Here we search for one setting. What pressure brings the volume per atom of Li2O (antifluorite) to 7.94 Å³? We accept any result within 0.03 Å³. The runs use LAMMPS 22 Jul 2025 with rigid-ion Morse. Our choice is limited to 0, 2.5, 5 and 10 GPa. Any other setting is outside what we can compute.

We begin with a run at 10 GPa. It returns 7.72 Å³. So far the value is too low. Since pressure lowers the volume per atom, the search moves to 2.5 GPa. That run gives 8.08 Å³. Fit a straight line to the last two points. The target falls at roughly 5.4 GPa. So we run at 5 GPa, the nearest setting. We get 7.95 Å³. This is within the tolerance, and the search ends. In total we made three runs.